Calculations with PBE in VASP are used to find the thickness of a film with (010) faces at which the band gap of MgGeN2 (Pna2_1) equals 2.271 eV to within 0.010 eV. The crystal structures had been relaxed beforehand with PBEsol. Only the settings 6.6, 10, 13.3 and 16.6 Å were available for the runs.

At 10 Å, the first run yields 2.178 eV.

One run does not reveal in which direction a higher value lies, so a second run is made at 6.6 Å. The result is 2.041 eV.

With the last step in the wrong direction, 13.3 Å on the other side comes next, giving 2.240 eV.

Still short of the target after a step in the right direction, the search goes on to 16.6 Å. The result is 2.276 eV.

Since this result is close enough to the target of 2.271 eV, the search ends.

Gathered here, in order of execution, are all the runs discussed in the preceding paragraphs.

| thickness (Å) | band gap (eV) |
|---|---|
| 10 | 2.178 |
| 6.6 | 2.041 |
| 13.3 | 2.240 |
| 16.6 | 2.276 |